# Picking a crystal by its maximum zone-centre phonon frequency without LO shift from crystals that contain aluminium

Which of these 10 crystals that contain aluminium has a maximum zone-centre phonon frequency without LO shift of 333.2 cm⁻¹, within 20.0 cm⁻¹? We calculate the maximum zone-centre phonon frequency without LO shift for one candidate at a time, using PBE in VASP.

We already have the mean atomic mass for all candidates, as listed here:

```
candidate	structure	mean atomic mass (u)
ScAlO3	R-3	24
ScAl2N3	Cmc2_1	23
AlInB2N4	P3m1	27
Al2Ga2P3N	Pm	38
Sc5AlN6	C2/m	28
La2AlCu	P4/mmm	92
AlSn	WC type	73
TiAlAg	P3m1	61
Al2SeO2	I4/mmm	33
Al4GaAs4P	R3m	51
```

To choose well, we use what earlier results show for crystals that contain aluminium, namely that a higher mean atomic mass mostly comes with a lower maximum zone-centre phonon frequency without LO shift.

We begin with Al2Ga2P3N, and the result is 556.6 cm⁻¹. Too high. So we look for a higher mean atomic mass and choose TiAlAg, at 61 u. Its result is 285.6 cm⁻¹. A straight line through the last two results puts the target at a mean atomic mass of about 57 u. Of the crystals left, Al4GaAs4P comes nearest, with 51 u, and it gives 423.5 cm⁻¹. This search ends without finding the crystal we wanted. According to the results so far and the rule we used to choose candidates, its mean atomic mass should lie between 51 u and 61 u. None of the untried candidates has a mean atomic mass in that range. Over all three runs, the closest result was the one for TiAlAg, at 285.6 cm⁻¹.